## The minimum direct gap across crystals that contain sulfur: a search for one value

Which of 10 crystals that contain sulfur has a minimum direct gap of 4.15 eV, within 0.10 eV? We calculate the minimum direct gap with TPSS in Quantum ESPRESSO, one candidate at a time. The structures come from an earlier relaxation with PBEsol.

Our starting point is the mean atomic mass of each candidate, listed below.

| candidate | structure | mean atomic mass (u) |
|---|---|---|
| BaS2 | I4/mmm | 67 |
| MgZn6HgS8 | P3m1 | 55 |
| Al2S3 | R-3c | 30 |
| CdZnS2 | Pm | 60 |
| CdS | P3_121 | 72 |
| Li6HS2Cl | C2 | 14 |
| CdS | rock salt | 72 |
| MgS | rock salt | 28 |
| MgS | wurtzite | 28 |
| Zr3HfS8 | P-4m2 | 59 |

Earlier results on crystals that contain sulfur point to a trend: where the mean atomic mass is higher, the minimum direct gap is mostly smaller. This trend guides the choice. Our first choice, CdS (P3_121), yields 1.20 eV. The result falls short, so we pick MgS (rock salt), whose mean atomic mass is lower at 28 u. We obtain 4.18 eV. The result lies within the tolerance of the target, which makes this the crystal we seek.